Finding the pressure that gives TiNbO4 (P-4m2) a chosen lattice parameter c

Using PBEsol in VASP, we look for the pressure that gives TiNbO4 (P-4m2) a lattice parameter c of 5.046 Å, within 0.005 Å. For this question the available settings are 0, 1.5, 3 and 6 GPa, and the answer must be drawn from among them.

The first run, at 0 GPa, gives 5.071 Å. The value so far is too high. Since pressure usually shortens the lattice parameters, the next setting lies on the side that corrects this, and it is 3 GPa. It gives 5.020 Å. The last two runs, joined by a straight line, point to roughly 1.5 GPa. At 1.5 GPa, the nearest available setting, the result is 5.044 Å. This lies within the tolerance of the target, so the search ends after three runs.